The band gap across crystals that contain indium and the search for a target value

Using r2SCAN+D3(BJ) in GPAW, we calculate the band gap of 11 crystals that contain indium one by one until a value of 1.9 eV, within 0.1 eV, is found. Relaxation of the crystal structures had been carried out earlier, with r2SCAN.

Each candidate's mean atomic mass is available beforehand and is shown below.

| candidate | mean atomic mass (u) |
|---|---|
| In2CdSnP4 (I-42m) | 73.08 |
| AlInP2 (Cm) | 50.94 |
| AlGaIn2P4 (Cm) | 56.28 |
| AlGaIn2As4 (Cm) | 78.25 |
| Cs2LiInCl6 (R-3m) | 60.03 |
| In3AsP2 (P-3m1) | 80.22 |
| GaIn (Aem2) | 92.27 |
| InBSbP (P3m1) | 69.59 |
| AlGaIn2N4 (Cm) | 47.80 |
| AlGaIn2Sb4 (Cm) | 101.67 |
| InCuSeS (I2_12_12_1) | 72.35 |

For crystals that contain indium, earlier results indicate that the band gap is mostly smaller when the mean atomic mass is higher. The search makes use of this.

The search begins with AlGaIn2As4. Its band gap is 0.7 eV. Because this is too low, the search moves to AlGaIn2P4, a crystal with a lower mean atomic mass of 56.28 u. Its result is 1.7 eV. From the last two results, a linear estimate suggests a mean atomic mass of about 51.89 u. We therefore calculate AlInP2, whose mean atomic mass of 50.94 u is the closest left, and obtain 1.9 eV. This crystal is therefore the one that was sought, and the search ends after three runs.